Finding a wanted minimum direct gap among crystals that contain selenium

The search covers 11 crystals that contain selenium. The goal is a minimum direct gap of 0.69 eV within 0.07 eV, calculated for each candidate in turn with PBEsol in GPAW 26.7.0. You start from structures that were already relaxed with r2SCAN.

For each candidate you already know the mean atomic mass, as listed here.

```
candidate	structure	mean atomic mass (u)
K2SeBr6	Fm-3m	70.73
Cd4TeSe2S	Pmm2	95.91
Pb3Se2S	Immm	135.27
ZnCdSeS	R3m	72.21
ZnBeTeSe	Pmm2	70.24
ZrHfSe4	P2_1/m	97.60
LiGaSe2	I-42d	58.65
CdSeO4	Pmn2_1	42.56
Cd6Se5S	Cm	91.78
ZrCdCu2Se4	I-42m	80.83
ZnCd3PbTe4Se	C222	119.92
```

Past results for crystals that contain selenium guide the search. In these crystals a higher mean atomic mass mostly means a smaller minimum direct gap. The search begins with LiGaSe2. The calculation yields a minimum direct gap of 2.12 eV. That is too high, so the next candidate has a higher mean atomic mass: ZnCd3PbTe4Se, with 119.92 u. It gives 0.73 eV. That matches the target of 0.69 eV, and the search ends after two runs.